### Matching a chosen work function within a set of films with (100) faces

Goal of this workflow: among 13 films with (100) faces, find one whose work function is within 0.06 eV of 3.96 eV. The candidates are calculated one at a time in VASP 6.6.1 at the PBE level.

Each candidate's mean nearest-neighbour distance is known from previous calculations and is listed below.

| candidate | crystal structure | film | mean nearest-neighbour distance (Å) |
|---|---|---|---|
| TaCrO4(100) | Cmmm | 13.0 Å | 1.9247 |
| ZrTiSi2(100) | Pmn2_1 | 5.6 Å | 2.5029 |
| Al4GaN5(100) | C2/m | 12.6 Å | 1.9395 |
| Al2Cu(100) | – | 13 Å, Cu at the surface | 2.6333 |
| TaNbN2(100) | Imm2 | 5.9 Å | 2.1153 |
| Li2Mg5W7(100) | – | 12 Å, Li at the surface | 2.6722 |
| LaNi2P2(100) | I4/mmm | 4.0 Å | 2.3494 |
| PdSe2(100) | Pa-3 | 6.2 Å | 2.4904 |
| LaCuSb2(100) | P4/nmm | 6.6 Å | 2.8522 |
| TiNbO4(100) | Cmmm | 10.0 Å | 1.9316 |
| Ta2Se(100) | P4/nmm | 5.0 Å | 2.6029 |
| RuTeSe(100) | Pmn2_1 | 3.9 Å | 2.4029 |
| GaNi2As(100) | Pmn2_1 | 6.9 Å | 2.3415 |

Previous results for films with (100) faces show work function mostly decreasing as mean nearest-neighbour distance increases, so the candidates are chosen with that in mind. To begin, we calculate Al2Cu(100) and obtain 4.24 eV. Too high, so we pick a candidate with a larger mean nearest-neighbour distance. LaCuSb2(100) has 2.8522 Å and gives 3.99 eV. The calculation for LaCuSb2(100) gives 3.99 eV, so the target is met. In all, two runs were needed.